**Screening crystals of space group R-3 for a prescribed longitudinal speed of sound**

Which of 13 crystals of space group R-3 has a longitudinal speed of sound of 5.319 km/s, within 0.100 km/s? Candidates are calculated one at a time with CHGNet 0.3.0 in the chgnet package.

Below, each candidate is listed with its known mean atomic mass.

| candidate | mean atomic mass (u) |
|---|---|
| Mn3SeO6 | 34.0 |
| Li2NbVO6 | 25.4 |
| Sr3TeO6 | 48.6 |
| Si | 28.1 |
| Ga2O3 | 37.5 |
| HfNiO3 | 57.0 |
| NaSbO3 | 38.5 |
| Li2NbSbO6 | 32.5 |
| In6MoO12 | 51.4 |
| Lu2O3 | 79.6 |
| Li2TaNbO6 | 38.4 |
| Al2O3 | 20.4 |
| La2CdNiO6 | 54.5 |

Among crystals of space group R-3, a higher mean atomic mass mostly goes with a lower longitudinal speed of sound. This is known from earlier results. We use it to choose the next candidate.

For La2CdNiO6, the first candidate, the longitudinal speed of sound is 5.000 km/s. Too low a result calls for a lower mean atomic mass. The candidate In6MoO12, at 51.4 u, gives 5.256 km/s. The result agrees with the target of 5.319 km/s within the tolerance. This crystal is the one looked for.